Calculations with PBE+D3(BJ) in GPAW determine the pressure at which AlBN2 (P-3m1) has a change in volume per atom of -7.96 %, to within 0.40 %. The available settings are limited to 1.5, 3, 4.5 and 6 GPa.

Starting at 1.5 GPa, the calculation gives -4.86 %. Run one sat at the edge of the available settings and came out too high. With one side left to search, 4.5 GPa is next. Result: -10.66 %. A straight line through the last two runs reaches the target at about 3.1 GPa. The nearest available setting, 3 GPa, gives -8.11 %. This is within tolerance. The search ends.